The question is which of 10 crystals that contain indium has a minimum direct gap of 1.801 eV, within 0.100 eV. We calculate the minimum direct gap one candidate at a time, with G0W0@PBE in VASP. For the structures themselves we relied on a previous relaxation with PBEsol.

For every candidate we already have the mean atomic mass, and the table gives it.

```json
[
  {"candidate": "Ga2InP3 (P3m1)", "mean atomic mass (u)": 57.86},
  {"candidate": "ScGa2InO6 (R3)", "mean atomic mass (u)": 39.52},
  {"candidate": "In2Te5 (I4/m)", "mean atomic mass (u)": 123.95},
  {"candidate": "Al2InSbAs2 (I-4m2)", "mean atomic mass (u)": 73.40},
  {"candidate": "AlIn2P3 (P3m1)", "mean atomic mass (u)": 58.26},
  {"candidate": "AlGa2InO6 (P-3m1)", "mean atomic mass (u)": 37.72},
  {"candidate": "AlInO3 (Imma)", "mean atomic mass (u)": 37.96},
  {"candidate": "ScAl2InO6 (Imm2)", "mean atomic mass (u)": 30.97},
  {"candidate": "LaV2InO8 (I-4m2)", "mean atomic mass (u)": 40.30},
  {"candidate": "ScGa2InN4 (P3m1)", "mean atomic mass (u)": 44.41}
]
```

Among crystals that contain indium, a higher mean atomic mass has mostly gone with a smaller minimum direct gap in earlier results. We use this to decide which candidate to try.

First we calculate ScGa2InN4 and obtain 1.973 eV. Too high. The next candidate, Ga2InP3, has a higher mean atomic mass of 57.86 u and gives 1.747 eV. So this is the crystal in question, and no further candidates need to be checked.